## Searching among crystals of space group R3m for a chosen degree of spin polarisation near the Fermi level

We look for a crystal with a degree of spin polarisation near the Fermi level of 58.9 %, within 3.0 %, among 9 crystals of space group R3m. Each candidate is calculated separately with r2SCAN, using the unnamed plane-wave code. Before these calculations, all structures were relaxed with PBE.

The table below gives the known mean atomic mass of every candidate.

| candidate | mean atomic mass (u) |
|---|---|
| GaInFeO4 | 43.48 |
| Ni2Pd2Pt3 | 130.78 |
| RuBiO3 | 71.61 |
| CrCd2FePt2 | 120.47 |
| MnGaInO4 | 43.35 |
| Co3Ni2Pd2 | 72.43 |
| ErTlTeSe | 144.55 |
| Ti4CrFe2Ir | 68.42 |
| GaInCuO4 | 44.58 |

Previous work on crystals of space group R3m indicates that a higher mean atomic mass usually accompanies a lower degree of spin polarisation near the Fermi level. This relation helps decide which candidate to try next.

We begin with RuBiO3, for which the calculation gives 98.7 %. As the result exceeds the target, we turn to a crystal with a higher mean atomic mass, namely CrCd2FePt2 (120.47 u), which yields 1.6 %. The value is below the target. The next candidate therefore has a lower mean atomic mass: Co3Ni2Pd2, at 72.43 u, gives 67.2 %. After three runs, the search ends without a match. The results so far, taken together with the rule that guided the search, indicate that the wanted crystal should have a mean atomic mass between 72.43 u and 120.47 u. None of the untried candidates falls in that range, however. The closest result was that of Co3Ni2Pd2, at 67.2 %.